## Screening crystals of space group Pmm2 for a target maximum zone-centre phonon frequency without LO shift

Calculations with PBEsol, performed in VASP 6.6.1 for one candidate at a time, are used to find which of 11 crystals of space group Pmm2 has a maximum zone-centre phonon frequency without LO shift of 656.6 cm⁻¹ to within 20.0 cm⁻¹. The table below lists the bulk modulus of the candidates, taken from earlier calculations.

| candidate | bulk modulus (GPa) |
|---|---|
| AlInSbAs | 54 |
| VWN2 | 378 |
| CoNiPd2 | 211 |
| MgZnHg2Se4 | 53 |
| Al8SbAs7 | 69 |
| NiAg5Sn2 | 110 |
| GaCuSeS | 78 |
| AlCuSeS | 82 |
| HgSnTeSe | 39 |
| Al2GaBN4 | 228 |
| GaInBiAs | 48 |

For crystals of space group Pmm2, earlier results indicate that the maximum zone-centre phonon frequency without LO shift is mostly higher where the bulk modulus is higher. This trend is used to choose the next candidate. The first calculation, for Al8SbAs7, gives 378.0 cm⁻¹. Since the result is too low, the search moves to a higher bulk modulus. The candidate CoNiPd2, whose bulk modulus is 211 GPa, gives 241.1 cm⁻¹. For CoNiPd2 the result departs from the target rather than approaching it. The bulk modulus therefore cannot be the sole guide, and further candidates are examined. Since the result is too low, the search moves to a higher bulk modulus. The candidate VWN2, whose bulk modulus is 378 GPa, gives 650.4 cm⁻¹. Accordingly, this is the crystal sought, and the search is concluded.